In this part I wanted to find out at which biaxial strain in the (001) plane the band gap of Sr2HfSnO6 (C2/m) reaches 3.714 eV, within 0.020 eV. To answer this I ran calculations with TPSS in VASP. Before these calculations, I had relaxed the crystal structures with PBE. Only -1, 0, +1 and +2 % could be used as settings in my runs.

My first run, at +1 %, gave 3.861 eV. The first result was too high. To see which direction would bring it down, I also calculated at −1 % and got 4.118 eV.

The straight line through the two most recent points meets the target at about +2.1 %, so I chose +2 % as the nearest possible setting. This gave 3.709 eV. The result is within the tolerance, which ended the search after three runs.